The aim is to find the biaxial strain in the (0001) plane at which the mean nearest-neighbour distance of Re3MoTe4S4 (R3m) reaches 2.509 Å, within 0.002 Å. This is determined by calculations with PBE in GPAW. The set of admissible settings is restricted to -3, -1.5, 0, +1.5 and +3 %.

An initial calculation at 0 % yields 2.504 Å.

With the value too low, the relation that stretching a crystal usually moves its atoms apart determines the side on which to continue. The run at +3 % returns 2.520 Å.

A linear estimate based on the last two results places the target near +0.9 %. The run is made at the closest available setting, +1.5 %, and yields 2.512 Å.

The target of 2.509 Å lies between the results for 0 % and +1.5 %, which are neighbouring settings, but neither result is within the tolerance. The closer of the two is +1.5 %, with 2.512 Å. Linear interpolation between the two results places the target at about +0.9 %.